# The thickness of a film with (11-20) faces required for a prescribed ionisation energy in AlP (wurtzite)

At which thickness of a film with (11-20) faces does AlP (wurtzite) attain an ionisation energy of 5.710 eV within 0.020 eV? I address this question with revTPSS in VASP. The geometries come from an earlier relaxation with r2SCAN, not from the method used for the properties. The settings available to me were 3.9, 7.7, 11.6 and 15.4 Å, and I have no results in between.

I begin at 7.7 Å, where I find 5.896 eV. The value so far exceeds the target. To find the right direction, I make a second run at 3.9 Å and find 6.027 eV. The last step went in the wrong direction, so I turn to 15.4 Å, on the other side. This gives 5.714 eV. This is close enough to 5.710 eV to meet the tolerance, and I stopped there.

The following table collects these runs in the order I made them.

\begin{tabular}{lr}
\hline
thickness (Å) & ionisation energy (eV) \\
\hline
7.7 & 5.896 \\
3.9 & 6.027 \\
15.4 & 5.714 \\
\hline
\end{tabular}